The task: find the biaxial strain in the (0001) plane at which VSnS4 (P3m1) has a density of 4.18 g/cm³, to within 0.01 g/cm³. Each run is a PET-OMat-S+D3(BJ) calculation in UPET 0.3.1. Keep in mind that runs can be done at -2.25, -1.5, -0.75 and 0 % and nowhere in between.

The first run, at 0 %, gives 4.13 g/cm³. Because stretching a crystal usually lowers its density, a value that is too low points to -1.5 %. That run gives 4.22 g/cm³. From the last two runs, a linear estimate puts the target at about -0.83 %. At -0.75 %, the nearest available setting, the result is 4.18 g/cm³. This is within the tolerance, so the search stops here.